We determine the biaxial strain in the (001) plane at which the in-plane stress of FeNi5Pt2 (P4/mmm) reaches -2.356 GPa within 0.400 GPa, using PBEsol calculations in VASP 6.6.1. Within this study, simulations are restricted to -1.5, -0.75, +0.75 and +1.5 %.

Initially, at +1.5 %, the value is 3.743 GPa. Physical reasoning sets the next step: more stretching needs more tensile stress. As the value is too high, the search continues at +0.75 % and obtains 1.963 GPa. Next comes -0.75 %, the setting closest to the linear estimate of about -1.07 %. It gives -2.191 GPa. This lies within the tolerance of the target, so the search ends after three runs.

All runs described above are listed below in the order in which they were performed.

```json
[
  {"strain (%)": 1.5, "in-plane stress (GPa)": 3.743},
  {"strain (%)": 0.75, "in-plane stress (GPa)": 1.963},
  {"strain (%)": -0.75, "in-plane stress (GPa)": -2.191}
]
```